Calculations with PBEsol in GPAW determine the biaxial strain in the (0001) plane at which InCuAg2 (P3m1) has a density of 9.73 g/cm³, to within 0.01 g/cm³. Runs are available only at -1.5, -0.75, 0, +0.75 and +1.5 %.

Run 1 at 0 % yields 9.66 g/cm³.
The value is too low. Since stretching a crystal usually lowers its density, the next setting is −1.5 %, which gives 9.80 g/cm³.
From a straight line through the two latest results, the target is expected near −0.75 %. At −0.75 %, the nearest setting available, the result is 9.73 g/cm³.
The target is 9.73 g/cm³, and this result is within tolerance. The search ends after three runs.